The task is to find the share of C replaced by N at which HfC (rock salt) has a lattice parameter a of 4.5366 Å, within 0.0060 Å, using SevenNet-0 in SevenNet. Calculations are available only at the following settings: 0, 25, 50, 75 and 100 %.

At 50 %, the first run yields 4.5914 Å.

A second run is needed to find the direction, since the value is too high. At 75 % it gives 4.5639 Å.

The last two runs, joined by a straight line, meet the target at about 100 %. The run at 100 %, the nearest available, gives 4.5373 Å.

The target of 4.5366 Å is thus met within the tolerance, and the search stops here.

The following table gives every run in order of execution.

<table>
<tr><th>share replaced (%)</th><th>a (Å)</th></tr>
<tr><td>50</td><td>4.5914</td></tr>
<tr><td>75</td><td>4.5639</td></tr>
<tr><td>100</td><td>4.5373</td></tr>
</table>